## Adjusting biaxial strain in the (001) plane to reach a target volume per atom in Rb2Se2SN2O3 (Pm)

The task is to find the biaxial strain in the (001) plane that brings the volume per atom of Rb2Se2SN2O3 (Pm) to 24.19 Å³ within 0.03 Å³. To this end, calculations were performed with MACE-MPA-0+D3(BJ) in MACE. Calculations can be carried out only at the following settings: -0.8, 0, +0.8 and +1.6 %.

The initial run was made at 0 % and produced 23.76 Å³. The value obtained so far is too low. Since stretching a crystal usually gives it more volume, the next run was made at +1.6 %, which gives 24.20 Å³. This value agrees with the target of 24.19 Å³ within the tolerance, and the search ends here.